This search looks for a crystal with a density of 11.3 g/cm³, within 0.3 g/cm³, among 13 crystals that contain molybdenum. The density is calculated with HISS+SOC in the unnamed code, one candidate at a time.

The following table lists the mean atomic mass of the candidates, which is already known.

| candidate | structure | mean atomic mass (u) |
|---|---|---|
| RhIrMo6 | Pm-3 | 108.85 |
| W3MoN4 | P-6m2 | 87.94 |
| VMo7 | P4/mmm | 90.32 |
| TaAlMoC | P6_3mc | 78.97 |
| TaMoN | P4/nmm | 96.97 |
| TaMo7 | P4/mmm | 106.57 |
| Ti3MoN4 | P-6m2 | 36.95 |
| V3MoN4 | P-6m2 | 38.10 |
| HfTi2MoSi4 | Pm | 60.31 |
| V3Mo | P4/mmm | 62.19 |
| WMoN2 | P3m1 | 76.95 |
| Ta3MoN4 | P-6m2 | 86.85 |
| TiMo7 | P4/mmm | 89.94 |

In earlier results for crystals that contain molybdenum, the mean atomic mass and the density mostly rise together. Candidates with a higher mean atomic mass are therefore expected to have a higher density. This guides the choice.

VMo7 is calculated first. It gives 10.0 g/cm³.

The result lies below the target. The search moves to a higher mean atomic mass. The next candidate is TaMo7, with 106.57 u. It yields 11.3 g/cm³.

This is the crystal the search was looking for. It was found after two runs.